Goal: a lattice parameter c of 12.88 Å (within 0.02 Å) for Ru2B3 (P6_3/mmc), to be reached by adjusting the share of B replaced by Ga. All runs used r2SCAN in the unnamed code. Only the settings 0, 2.38, 4.17 and 16.67 % were available for runs.

A first calculation at 0 % gave 12.76 Å. The first run had used a setting at one end of the range, and its result was too low. Only settings on one side were left, so 4.17 % came next. It gave 12.87 Å. This result was close enough to the target of 12.88 Å, within the tolerance, and the search was finished.